The target is an effective electron mass of 0.375 mₑ, with a tolerance of 0.030 mₑ. There are 12 crystals that contain yttrium to choose from. Each effective electron mass comes from a PBE calculation in ABINIT. Earlier calculations give the band gap for every candidate. They are listed here.

```
candidate         band gap (eV)
YPO4 (I4_1/amd)           5.910
YScAlGaN4 (P2/m)          0.716
YGaO3 (R-3c)              3.788
YGaIn2N4 (Cm)             0.442
Sr2YSbO6 (Fm-3m)          3.579
YScO3 (P6_3/mmc)          3.225
LuYO3 (R3c)               4.339
YAgO2 (R-3m)              1.120
Y2O3 (P-3m1)              4.174
LiYTeO (P3m1)             0.325
YAlGa2N4 (P2/m)           0.995
YScGaN3 (P3m1)            0.853
```

Among crystals that contain yttrium, a larger band gap usually goes with a larger effective electron mass. The search uses this to pick the next candidate. The first crystal tried is YScO3, with an effective electron mass of 0.930 mₑ. The result is above the target. The next candidate should have a smaller band gap. That is YScGaN3, at 0.853 eV, which gives 0.372 mₑ. This crystal meets the target. No further candidates were checked.